## Screening of point defects in crystals that contain sulfur for a specified change in volume per atom

Among 16 point defects in crystals that contain sulfur, the crystal with a change in volume per atom of -1.19 %, within 0.20 %, was searched for by calculating candidates individually with PBEsol in GPAW.

Values of distance to the site's neighbours for each candidate, taken from earlier calculations, are listed below.

| candidate | crystal structure | defect | mean distance to neighbours (Å) |
|---|---|---|---|
| SiS2 | P2_1/c | Ge-doped, cell of 36 atoms | 2.24 |
| FeCu2SnS4 | Fmm2 | Bi-doped, cell of 32 atoms | 2.65 |
| Zn2Cd2SeS3 | P3m1 | 8.33% P | 2.42 |
| Zn2BeCd3S6 | P3m1 | Bi-doped, cell of 36 atoms | 2.71 |
| Mg3ZnS4 | Pm-3m | Ag-doped, cell of 32 atoms | 2.67 |
| ZrMoCS | P-6m2 | 25% P | 2.53 |
| LiAlS2 | P3m1 | Pb-doped, cell of 36 atoms | 2.88 |
| Zn2BeS3 | P3m1 | 12.5% In | 2.55 |
| Cu3SbS4 | I-42m | Sn-doped, cell of 32 atoms | 2.44 |
| MgIn2S4 | spinel | Se-doped, cell of 28 atoms | 2.66 |
| CaTi2S4 | P2/m | 25% Pb | 2.74 |
| Al2GaInS6 | R3 | Hg-doped, cell of 30 atoms | 2.67 |
| GaInS3 | R32 | Sn-doped, cell of 30 atoms | 2.63 |
| MnZnS2 | P3m1 | Sn-doped, cell of 36 atoms | 2.69 |
| Ge2TeS | Pm | Bi-doped, −1% biaxial strain in the (001) plane, cell of 32 atoms | 2.90 |
| MnS | R-3m | Fe-doped, cell of 28 atoms | 2.46 |

In previous work on point defects in crystals that contain sulfur, crystals with a larger distance to the site's neighbours were found for the most part to have a larger change in volume per atom. This observation informed the order in which candidates were examined.

We began with Sn-doped GaInS3, for which the change in volume per atom was calculated to be 0.89 %. With the result above the target, the search moved to Fe-doped MnS, whose distance to the site's neighbours is smaller at 2.46 Å, and obtained -1.21 %. As the value lies within the tolerance, this is the crystal sought, found after two runs.